We ask at which biaxial strain in the (0001) plane the volume per atom of LiScS2 (P3m1) reaches 20.688 Å³ within 0.030 Å³, and answer this with PBE+D3(BJ) calculations in GPAW. We compute this quantity only at -1, 0, +1 and +2 %.

A first calculation at 0 % gives 20.329 Å³. So far the value is too low. The known trend that stretching a crystal usually gives it more volume points toward +2 %, and the run there produces 20.677 Å³. The result meets the tolerance, and no further runs are needed.